Adjusting the lattice parameter c of Ag5HgSn2 (Pm) by varying the share of Ag replaced by Pb

The question here is which share of Ag replaced by Pb gives Ag5HgSn2 (Pm) a lattice parameter c of 6.004 Å, to within 0.004 Å. Calculations with PET-OMat-S, run in UPET, are used to answer it. Within this protocol, a run can be made at each of 0, 5, 10 and 20 %, and at no setting outside this list.

We begin at 10 %, which yields 6.055 Å. Since the result is too high and the direction of change is not yet known, a second setting, 20 %, is tested. It gives 6.006 Å. This value satisfies the tolerance, so the protocol stops at this point.